## Picking a crystal from crystals that contain aluminium by its bulk modulus

One of 12 crystals that contain aluminium is wanted with a bulk modulus of 105.7 GPa, within 6.0 GPa. Candidates are calculated one at a time with PBEsol, using VASP.

What earlier calculations tell us about the formation energy of the candidates is summarised in this table.

```
candidate           formation energy (eV/atom)
GaAlN2 (P-4m2)                         −1.0580
Zn2AlAgS4 (I-42m)                      −0.7795
AlIn2AsP2 (Cm)                         −0.2882
TiAlCoPt (P4mm)                        −0.7126
Al4Ni3Ru (Im-3m)                       −0.6867
Al4BiSb3 (Pmm2)                        −0.0556
Al2InB3N6 (P31m)                       −0.6916
Ga3AlAs4 (P-43m)                       −0.3426
Al4PN3 (P3m1)                          −1.0446
ZrAl3 (Cu3Au type)                     −0.4835
YAl2InN4 (C2/m)                        −0.9806
Al2GaSb2P (Cm)                         −0.2168
```

Among crystals that contain aluminium, the formation energy and the bulk modulus tend to move in opposite directions in earlier results, so a higher formation energy points to a lower bulk modulus. This helps decide where to look. The calculation begins with TiAlCoPt and returns 196.8 GPa. Since the value is above the target, the search moves to a crystal with a higher formation energy, namely Al2GaSb2P (−0.2168 eV/atom), which gives 62.1 GPa. A straight line through the last two results puts the target at a formation energy of about −0.3773 eV/atom. Of the crystals left, Ga3AlAs4 comes closest with −0.3426 eV/atom, and it gives 70.2 GPa. Since the value is below the target, the search moves to a crystal with a lower formation energy, namely ZrAl3 (−0.4835 eV/atom), which gives 109.0 GPa. This result is close enough to the target of 105.7 GPa, which makes this crystal the one sought.